# Searching among crystals that contain selenium for a given elastic constant C13

Here the search runs over 14 crystals that contain selenium. The aim is an elastic constant C13 of 23.1 GPa, within 2.0 GPa, and each candidate is calculated separately with SevenNet-l3i5 in SevenNet. The following table gives, for each candidate, the volume per atom obtained in earlier calculations.

| candidate | structure | volume per atom (Å³) |
|---|---|---|
| CdSnSeS | R3m | 24.3 |
| ThSeO | P4/nmm | 19.4 |
| MgZnCdSe3 | P3m1 | 26.8 |
| Cd5Se4S | R3m | 29.2 |
| Cd5Te2SeS2 | R3m | 30.7 |
| Mg3Te2Se | P6_3mc | 31.8 |
| Pb3TeSeS | P3m1 | 30.7 |
| SnPbSeO2 | P4/mmm | 18.8 |
| MgZn4Te2Se3 | R3m | 26.8 |
| ZnPbTeSe | P3m1 | 33.2 |
| Mg6SeSO4 | P-3m1 | 12.9 |
| Mg2ZnCdSe4 | P4/mmm | 21.4 |
| Sr2Cu2SeSF2 | P4mm | 17.9 |
| Zn2SeS | P3m1 | 22.0 |

Among crystals that contain selenium, a larger volume per atom has mostly gone together with a lower elastic constant C13 in earlier results, and the search makes use of this. The search starts with Cd5Se4S. Its elastic constant C13 is 32.9 GPa. This is too high, so the next candidate should have a larger volume per atom: ZnPbTeSe, with a volume per atom of 33.2 Å³. It gives 19.2 GPa. A straight line through the last two results puts the target at a volume per atom of about 32.1 Å³. Of the remaining candidates, Mg3Te2Se comes nearest, at 31.8 Å³, and it gives 23.1 GPa. This crystal satisfies the search, which ends here after three runs.